Selection of a crystal by electron affinity from films that contain fluorine

One candidate at a time, PBEsol+D3(BJ) calculations in SIESTA 5.4.2 give the electron affinity of 8 films that contain fluorine, until one reaches 2.3 eV within 0.2 eV. Earlier calculations provide the band gaps below for the candidates.

| candidate | crystal structure | film | band gap (eV) |
|---|---|---|---|
| LaAgF4(11-20) | R-3m | 8.3 Å | 2.62 |
| LaOF(0001) | R-3m | 20.1 Å | 4.10 |
| ZnHgF4(100) | Cmmm | 14.0 Å | 1.82 |
| RbAgF2(001) | – | 11 Å, Ag at the surface | 1.81 |
| LuOF(0001) | R-3m | 18.6 Å | 4.67 |
| KSbF6(001) | Fm-3m | 9.0 Å | 4.85 |
| SrF2(111) | fluorite | 16.6 Å | 6.79 |
| RbLaF4(11-20) | R-3m | 4.2 Å | 6.41 |

For films that contain fluorine, earlier results show that a larger band gap mostly goes with a smaller electron affinity, and the choice of candidates follows this.

LaOF(0001) comes first and gives 1.5 eV. The result is too low. Next is LaAgF4(11-20), whose band gap is smaller (2.62 eV), giving 2.4 eV. This crystal satisfies the target within tolerance and is the one sought.